## Ga (Cmce): the thickness of a film with (010) faces required for a given work function

Calculations with LDA in SIESTA 5.4.2 were used to find the thickness of a film with (010) faces at which Ga (Cmce) has a work function of 4.403 eV, within 0.020 eV. The calculations were done on structures that had previously been relaxed with PBEsol. Calculations are restricted to the settings 3.8, 7.6, 11.5 and 15.3 Å, and no others can be run.

A first run was made at 15.3 Å and gave 4.671 eV. Since the first run already used an extreme setting and its value came out too high, the search could only continue in one direction. The next run was made at 7.6 Å, which gave 4.406 eV. This lies within the tolerance, and the search was stopped after two runs.